# Identification of a crystal with a specified net spin moment per atom among crystals of three elements

A net spin moment per atom of 0.605 μB, within 0.030 μB, is to be found among 12 crystals of three elements. Calculations with LDA in SIESTA 5.4.2 are carried out for one candidate at a time. All calculations were performed on structures that had been relaxed with r2SCAN beforehand. Values of the density of states near the Fermi level are available from earlier calculations for all candidates and are summarised in the following table.

| candidate | structure | DOS within 0.2 eV of the Fermi level (states/eV per atom) |
|---|---|---|
| TiSbO3 | R3m | 0.7 |
| Mg2FeBr6 | Fm-3m | 0.8 |
| Co6NiPt | P-6m2 | 0.8 |
| TiTaO4 | I-4m2 | 0.7 |
| Al2CoRh | P4/mmm | 0.4 |
| Zr4CrN5 | I4/m | 0.4 |
| CoNi6Pd | P4/mmm | 1.4 |
| CaRhO3 | Cmcm | 0.7 |
| ZrCoF6 | Fm-3m | 0.9 |
| ZnCuO2 | I4_1/amd | 0.7 |
| TaAlCo2 | Heusler | 0.9 |
| CsCoCl3 | P6_3/mmc | 1.0 |

For crystals of three elements, a higher density of states near the Fermi level has mostly been found to go with a larger net spin moment per atom in earlier results, and the choice of the next candidate is guided accordingly. For the first candidate, CaRhO3, the calculation gives 0.121 μB. A crystal with a higher density of states near the Fermi level is needed because the last value is too low. The choice falls on CsCoCl3 (density of states near the Fermi level 1.0 states/eV per atom), which gives 0.599 μB. The result lies within the tolerance of the target, so this is the crystal that was looked for, and the search is concluded after two runs.